# Search for a specified Young's modulus in crystals that contain germanium

Using MACE-MPA-0 in MACE, we calculate the Young's modulus of 11 crystals that contain germanium one by one until a value of 208.03 GPa, within 8.00 GPa, is found. The formation energy of each candidate is known from earlier calculations and is listed below.

```
candidate       structure  formation energy (eV/atom)
PtIr3Si3Ge             Pm                       -0.63
Hf4TiSiGeSnO16       Pmmm                       -2.96
PdPt3SiGe3             Pm                       -0.53
Ta2GeSnO8             I-4                       -2.30
Si5Ge2SnC4             R3                        0.25
NiPt2Ge2             Amm2                       -0.38
GeSn9                 R3m                        0.02
ZrTiSiGe               Pm                       -0.74
InCo4Ge3               R3                       -0.07
HfGeO4               R-3m                       -2.40
Ge7Sn5                 C2                        0.16
```

For crystals that contain germanium, earlier results indicate that the Young's modulus is mostly lower where the formation energy is higher. This trend guides the search.

GeSn9 is calculated first and gives a Young's modulus of 29.57 GPa. This is below the target, so a crystal with a lower formation energy is next: HfGeO4, with -2.40 eV/atom. It gives 213.15 GPa. This matches the target of 208.03 GPa, so the search ends with this crystal.